Which of the films that contain indium has the wanted electron affinity

Out of 12 films that contain indium, I wanted one whose electron affinity came to 3.5 eV within 0.1 eV. I ran PBEsol calculations in GPAW 26.7.0, one candidate after another. I used structures that had been relaxed beforehand with r2SCAN.

The table below lists the band gap of each candidate, taken from earlier calculations.

```
candidate,crystal structure,film,band gap (eV)
InAlN2(11-20),P3m1,8.3 Å,0.8
Ga3InSb2As2(11-20),P3m1,8.6 Å,1.1
In2AsN(100),Pmn2_1,7.8 Å,0.8
In2SbAs(11-20),R3m,6.7 Å,0.3
AlIn2As3(010),Imm2,18.9 Å,0.7
InHO2(100),Pmn2_1,10.0 Å,1.6
Ga2InAs2P(100),Imm2,4.1 Å,1.8
Ga3In2As5(010),Cm,8.2 Å,1.1
LiInO2(110),I4_1/amd,9.2 Å,1.6
GaInAs2(11-20),P3m1,6.2 Å,0.9
AlIn2Sb3(010),Imm2,6.8 Å,0.3
InCl(001),Cmcm,11.2 Å,1.7
```

I relied on a trend seen in earlier results for films that contain indium: a larger band gap mostly came with a smaller electron affinity.

The first candidate was AlIn2As3(010), and its electron affinity came out as 4.2 eV. Since the value was too high, I went for InHO2(100), with a larger band gap of 1.6 eV. It came out at 4.8 eV. The step to InHO2(100) led away from the target, against expectation, so the band gap did not tell the whole story. The search continued. Since the value was too high, I went for Ga2InAs2P(100), with a larger band gap of 1.8 eV. It came out at 3.5 eV. That matched the target of 3.5 eV within the tolerance, which made this crystal the answer.